Looking among crystals that contain magnesium for one with the wanted effective hole mass

The question here is which of 9 crystals that contain magnesium has an effective hole mass of 1.06 mₑ, within 0.03 mₑ. The effective hole mass is calculated with TM in VASP, one candidate at a time. The table below lists the band gap for each candidate, taken from earlier calculations.

```
candidate   structure  band gap (eV)
Mg2GaAgTe4      I-42m           1.56
MgZrTlIr        F-43m           0.69
La2MgSiO6         R-3           3.81
MgTiGaIr        F-43m           1.13
MgZrInIr        F-43m           0.78
MgZrAlIr        F-43m           1.03
La2MgTiO6         R-3           3.33
MgCN2            R-3m           3.79
La2MgHfO6         R-3           4.50
```

Among crystals that contain magnesium, a larger band gap has mostly gone with a larger effective hole mass in earlier results. That helped decide which candidate to try.

The first calculation, for La2MgSiO6, gave 1.74 mₑ.

That is too high, so the next candidate has a smaller band gap: Mg2GaAgTe4, with 1.56 eV. It gave 0.37 mₑ.

That is too low, so the next candidate has a larger band gap: MgCN2, with 3.79 eV. It gave 1.16 mₑ.

Drawing a straight line through the last two results, the target should lie near a band gap of 3.51 eV. The closest remaining candidate is La2MgTiO6 (3.33 eV), which gave 1.07 mₑ.

That matches the target of 1.06 mₑ within the tolerance, so this is the crystal I was looking for. It took four runs to find it.